### Selecting one of the crystals that contain niobium by its density of states near the Fermi level

We search 12 crystals that contain niobium for a density of states near the Fermi level of 0.562 states/eV per atom within 0.030 states/eV per atom. The density of states near the Fermi level of each candidate is calculated separately with LDA in SIESTA. Previous calculations give the mean nearest-neighbour distance of all candidates. They are shown in the following table.

| candidate | mean nearest-neighbour distance (Å) |
|---|---|
| ZrNb3Al2C2 (P3m1) | 2.35 |
| NbS2 (P6_3mc) | 2.46 |
| TiNb2Si6 (C222) | 2.55 |
| Nb4CN2 (I4/mmm) | 2.13 |
| NbSbP2I2 (P-6m2) | 2.75 |
| TaNb3N4 (R-3m) | 2.17 |
| NbPtRu2 (Heusler) | 2.67 |
| Nb2Al3CuRu4 (Amm2) | 2.57 |
| BaSrNb2O6 (P4/mmm) | 2.17 |
| NbCoMo (Ima2) | 2.49 |
| NbVPC (R3m) | 2.19 |
| NbFeB (P-62m) | 2.24 |

Earlier results for crystals that contain niobium show that those with a larger mean nearest-neighbour distance mostly have a higher density of states near the Fermi level. This guides the choice among the candidates. The search starts with NbPtRu2, which gives 1.291 states/eV per atom. Since the value is too high, TaNb3N4 is taken next for its smaller mean nearest-neighbour distance of 2.17 Å. The result is 0.433 states/eV per atom. A linear estimate gives a mean nearest-neighbour distance of about 2.25 Å. Among the remaining candidates, NbFeB comes closest at 2.24 Å. It gives 0.675 states/eV per atom. A linear estimate from the last two results places the target near a mean nearest-neighbour distance of 2.21 Å. The closest remaining candidate is NbVPC, at 2.19 Å, which gives 0.570 states/eV per atom. This crystal is the one that was sought. Its value matches the target of 0.562 states/eV per atom within the tolerance.